The band gap of BaO2 (I4/mmm) depends on the thickness of a film with (001) faces. The aim is a value of 2.749 eV, within 0.020 eV. The runs use PBE in Quantum ESPRESSO. Calculations are available only at 3.5, 6.9, 10.4 and 13.8 Å.

The search starts at 10.4 Å. The result is 2.470 eV.

The target is higher than this. To learn which way to go, a second run is made at 3.5 Å. It yields 2.745 eV. The target of 2.749 eV is reached within the tolerance. The search ends after two runs.